# Candidates for a given Young's modulus among crystals of space group Imm2 that contain tellurium

The question addressed is which of 14 crystals of space group Imm2 that contain tellurium has a Young's modulus of 46 GPa, within 1 GPa. The Young's modulus is calculated one candidate at a time with PET-OMat-S in UPET.

Earlier calculations provide the mean nearest-neighbour distance of every candidate, as shown below.

```json
[
  {"candidate": "MgZnHgTe3", "mean nearest-neighbour distance (Å)": 2.7660},
  {"candidate": "Zn3Cd2TeS4", "mean nearest-neighbour distance (Å)": 2.4532},
  {"candidate": "HgPb2Te3", "mean nearest-neighbour distance (Å)": 3.0434},
  {"candidate": "Cd3Te2Se", "mean nearest-neighbour distance (Å)": 2.7527},
  {"candidate": "Cd5TeSe3S", "mean nearest-neighbour distance (Å)": 2.6800},
  {"candidate": "Hg5TeSe3S", "mean nearest-neighbour distance (Å)": 2.7070},
  {"candidate": "Zn3TeSeS", "mean nearest-neighbour distance (Å)": 2.4760},
  {"candidate": "Zn3Te2Se", "mean nearest-neighbour distance (Å)": 2.5553},
  {"candidate": "PtGe2Te2Se", "mean nearest-neighbour distance (Å)": 2.5969},
  {"candidate": "Hg3Te2Se", "mean nearest-neighbour distance (Å)": 2.7765},
  {"candidate": "Cd4HgTe5", "mean nearest-neighbour distance (Å)": 2.8711},
  {"candidate": "Hg5TeSe2S2", "mean nearest-neighbour distance (Å)": 2.6828},
  {"candidate": "BeHg2Te3", "mean nearest-neighbour distance (Å)": 2.6025},
  {"candidate": "MgZn4Te4Se", "mean nearest-neighbour distance (Å)": 2.6466}
]
```

For crystals of space group Imm2 that contain tellurium, it is known from earlier results that a larger mean nearest-neighbour distance mostly goes with a lower Young's modulus. Candidates are chosen with this in mind.

A first calculation was made for Hg5TeSe3S, giving 38 GPa.

To bring the result up, a candidate with a smaller mean nearest-neighbour distance is needed. The next calculation is for BeHg2Te3, with a mean nearest-neighbour distance of 2.6025 Å, and gives 46 GPa.

Since this crystal meets the target, it is taken as the result of the search, which required two runs.